Crystals of two elements: matching a target volume per atom

Target: a volume per atom of 35.2 Å³, within 1.0 Å³. The candidates are 12 crystals of two elements. Their volume per atom is calculated one by one with PBE in the unnamed code.

For all candidates, the mean atomic mass is known in advance. The values follow.

```
candidate,mean atomic mass (u)
Ni2Ru (antifluorite),72.8
GaSe4 (P-3m1),77.1
CsC2 (P3_121),52.3
Be3Au (I4/mmm),56.0
Sr2Tl (I4_1/amd),126.5
VSi2 (Cmcm),35.7
GaSi3 (P6_3/mmc),38.5
ScBe (Cmcm),27.0
Cs3Ta (Cu3Au type),144.9
NiSi (Pmmn),43.4
WTe4 (R-3m),138.8
Al4Cu (I4/mmm),34.3
```

Among crystals of two elements, a higher mean atomic mass mostly goes with a larger volume per atom. Earlier results show this. The choice of candidate follows from it. The first candidate is CsC2. Its volume per atom comes out at 33.4 Å³. The result is too low. Next comes Be3Au, with a higher mean atomic mass of 56.0 u. Its value is 10.6 Å³. For Be3Au, the value went the wrong way. The rule of thumb failed here. The mean atomic mass alone does not decide. The search continues. To raise the result, we pick WTe4, whose mean atomic mass is higher at 138.8 u. The calculation gives 35.6 Å³. That is the crystal looked for. No further candidates are needed.